Which shear strain between [010] and [001] brings the band gap of Sc2InN3 (C2/m) to 1.36 eV, within 0.01 eV? The answer is sought with RPBE in GPAW 26.7.0. All structures were taken after a relaxation with PBEsol. Calculations are available only at the following settings: 0, +1.8, +3.6 and +5.4 %.

The search begins at 0 %, with a result of 1.47 eV. Starting at an extreme setting gave a value above the target. The remaining candidates therefore all lie on one side, and +3.6 % is tried next. The result is 1.36 eV. The search is complete, since the result now meets the target of 1.36 eV within the tolerance. It used two runs.